## Finding the biaxial strain in the (001) plane that gives Na2Li3F5 (I4/mmm) a chosen in-plane stress

Which biaxial strain in the (001) plane gives Na2Li3F5 (I4/mmm) an in-plane stress of -4.8 GPa, to within 0.4 GPa? PBEsol runs in VASP 6.6.1 settle this. Only the settings -3, -1.5, +1.5 and +3 % are available for runs.

Starting at +1.5 %, the result is 1.7 GPa.

-3 % is chosen next, because the value is too high and more stretching needs more tensile stress. It gives -4.6 GPa. The target -4.8 GPa is met within the tolerance, and the search ends.